## Finding the strain along [0001] under uniaxial stress that gives Al2GaAs2P (P3m1) a chosen uniaxial stress

Our task concerns Al2GaAs2P (P3m1). We look for the strain along [0001] under uniaxial stress at which its uniaxial stress is -1.3 GPa, within 0.1 GPa. The calculations use PBEsol and run in VASP. Keep in mind that only a few settings are available. They are -1, -0.5, +0.5 and +1 %.

Let us start with +0.5 %. The result is 0.7 GPa.

The current value is too high. Here the physics helps, since more stretching needs more tensile stress. The next setting is therefore -0.5 %. It gives -0.7 GPa.

Let us use a straight line through the last two results. It suggests about -0.93 %. The closest setting we can run is -1 %. The result there is -1.3 GPa.

That is what we wanted. The target of -1.3 GPa is reached within the tolerance, and the search ends after three runs.